# TiReS4 (P-3m1): pressure for a specified change in volume per atom

The pressure that brings the change in volume per atom of TiReS4 (P-3m1) to −6.1 % ± 0.3 % is sought, using rev-vdW-DF2 in VASP. Only the following settings are available for runs: 1, 2, 3 and 4 GPa.

Run 1 is at 1 GPa: −2.2 %. The first run already used a setting at the end of the range, and its value came out too high. That leaves only the settings on one side of it, so the next run uses 2 GPa. It gives −4.6 %. A straight line through the last two runs reaches the target near 2.6 GPa. The nearest available setting, 3 GPa, gives −6.2 %. The result lies within the tolerance, and no further runs are needed.